**Which biaxial strain in the (11-20) plane gives Y2O3 (P-3m1) the wanted volume per atom**

Here is how I found the biaxial strain in the (11-20) plane at which Y2O3 (P-3m1) has a volume per atom of 14.16 Å³, to within 0.02 Å³. All runs were done with MACE-MPA-0 in MACE. Bear in mind that the calculations can be set up at 0, +1, +2 and +3 % and at no other settings.

My starting point was +3 %, and the result there was 14.32 Å³. Since the value was too high and stretching a crystal usually gives it more volume, the sensible next step was +2 %. It gave 14.16 Å³. Since this lies within the tolerance, the search was complete after two runs.